Target for this search: an ionisation energy of 5.726 eV, within 0.090 eV, among 12 films with (100) faces. Candidates are calculated in turn with PBEsol in GPAW. From earlier calculations, band gap is already known for each candidate:

```
candidate        crystal structure             film  band gap (eV)
BaAl2Te4(100)                 I422            4.2 Å          2.049
AlIn4SbP4(100)                 I-4           18.7 Å          1.006
YClO(100)                   P4/nmm            7.7 Å          4.612
In2CuPS2(100)                I-4m2            8.0 Å          0.324
BaSeS3(100)                 P2_1/m           16.3 Å          1.065
In3SbAsP(100)                 Imm2            4.4 Å          0.988
SiGe3Sn2(100)                 Imm2  4.2 Å, H-capped          1.102
LaTaSi2O8(100)               I-4m2           10.3 Å          3.034
NaLiGa2Te4(100)                I-4           13.5 Å          1.514
In3SbP2(100)                 I-4m2           10.8 Å          0.555
Cs3I2Br(100)                  Cmmm            9.4 Å          3.284
HfTiO4(100)                 Pmn2_1            7.8 Å          3.941
```

Guiding the choice is a rule from earlier results for films with (100) faces: a larger band gap mostly comes with a higher ionisation energy.

Starting with BaSeS3(100), the calculation gives 4.778 eV. Too low. Next is BaAl2Te4(100), whose band gap of 2.049 eV is larger, with a result of 5.269 eV. Next, LaTaSi2O8(100) is chosen, since its band gap of 3.034 eV lies nearest to the 2.965 eV given by a straight line through the last two results. It gives 7.005 eV. With three runs completed, the search comes to an end without finding the wanted crystal. Both the results and the rule behind the search point to a band gap between 2.049 eV and 3.034 eV. Among the candidates not yet computed, none has a value in that interval. The best result remains BaAl2Te4(100)'s, with 5.269 eV.